The question: at which strain along [001] under uniaxial stress does the band gap of SrTe (rock salt) reach 1.784 eV, within 0.005 eV? Calculations with PBE in VASP answer it. Runs are available only at -2.4, -1.2, 0, +1.2 and +2.4 %.

The first run, at 0 %, gives 1.766 eV. We are below the target. To learn the direction, a second run is needed. At -1.2 % it gives 1.732 eV. Wrong direction. The run at +1.2 %, on the opposite side, yields 1.783 eV. This meets the target within the tolerance. The search took three runs.